### Biaxial strain in its plane as a means of setting the band gap of Mo2SeS3 (single layer)

We determine the biaxial strain in its plane at which the band gap of Mo2SeS3 (single layer) reaches 1.606 eV to within 0.008 eV, using PBEsol calculations performed with VASP 6.6.1. The set of settings at which runs were possible comprises -1, -0.5, 0, +0.5 and +1 % and no others.

At 0 %, the first result is 1.728 eV. The value lies above the target. To establish the direction of change, a second run at +0.5 % is made, giving 1.681 eV.

A straight line through the last two runs reaches the target at approximately +1.30 %. The nearest available setting, +1 %, gives 1.604 eV. The value thus meets the target of 1.606 eV within the stated tolerance, and the search ends here after three runs.

For reference, the complete sequence of runs is given in the following table.

| strain (%) | band gap (eV) |
|---|---|
| 0 | 1.728 |
| 0.5 | 1.681 |
| 1 | 1.604 |